**Setting the ionisation energy of WMoTe4 (single layer) through the choice of biaxial strain in its plane**

Which biaxial strain in its plane gives WMoTe4 (single layer) an ionisation energy of 5.10 eV, within 0.01 eV? Runs with HSE03 in VASP 6.6.1 settle it. Relaxation of the structures had been done earlier, with PBEsol. Runs can be done only at -1.2, 0, +1.2 and +2.4 %.

The run at 0 % comes first and returns 5.00 eV.

The value is too low, and with only one run the direction is open, so a second run is made at -1.2 %. Result: 4.96 eV.

From a straight line through the last two points, the target lies at about +3.0 %. At +2.4 %, the nearest available setting, the run gives 5.11 eV.

The result is close enough to 5.10 eV, and the search ends here.